## Selecting from gallium-doped crystals by maximum gap near the Fermi level

The task is to find, among 10 gallium-doped crystals, a crystal with a maximum gap near the Fermi level of 1.685 eV within 0.090 eV. We use r2SCAN in VASP 6.6.1 and treat the candidates one by one. The following table gives, for every candidate, the distance to the site's neighbours known from earlier calculations.

```
candidate,crystal structure,defect,mean distance to neighbours (Å)
ZnCdTe2,P3m1,"Ga-doped, cell of 36 atoms",2.819
Zn3TeSeS,Imm2,"Ga-doped, cell of 30 atoms",2.552
Mg2ZnO3,P-3m1,"Ga-doped, cell of 24 atoms",2.156
AlN,wurtzite,"Ga-doped, cell of 48 atoms",1.945
Zn2Cd2SeS3,Cm,"Ga-doped, cell of 32 atoms",2.450
Na2CdSiO4,C222_1,"Ga-doped, cell of 32 atoms",1.845
MgGeAs2,I-42d,"Ga-doped, cell of 32 atoms",2.449
Cs2ReCl6,Fm-3m,"Ga-doped, cell of 36 atoms",2.394
Si4SnC5,P3m1,"Ga-doped, cell of 40 atoms",2.017
Si3Ge2SnN8,C2,"Ga-doped, cell of 28 atoms",1.914
```

The choice of the next candidate follows a trend seen in earlier results for gallium-doped crystals: a larger distance to the site's neighbours mostly comes with a smaller maximum gap near the Fermi level.

We take Ga-doped ZnCdTe2 first and obtain a maximum gap near the Fermi level of 0.724 eV.

Too low a value calls for a smaller distance to the site's neighbours. With 2.552 Å, Ga-doped Zn3TeSeS fits, and its calculation yields 0.884 eV.

This result is too low, so we turn to a crystal with a smaller distance to the site's neighbours: Ga-doped Cs2ReCl6, whose distance to the site's neighbours is 2.394 Å. It gives 1.632 eV.

With this crystal the search reaches its goal. It takes three runs in all.